I wanted to find the biaxial strain in the (10-10) plane at which the mean nearest-neighbour distance of ZnAlAsS (R3m) reaches 2.364 Å, within 0.001 Å, using PBEsol calculations in VASP. The available settings are limited to 0, +1, +2 and +3 %, and I have no runs at any other value.

The first run, at 0 %, gave 2.356 Å.
The last value was too low. Because stretching a crystal usually moves its atoms apart, I chose +2 % for the next run, and it gave 2.372 Å.
From a straight line through the last two runs I expected the target near +1.0 %. The run at +1 %, the nearest setting, gave 2.364 Å.
The result lies within the tolerance of the target, so no further runs are needed.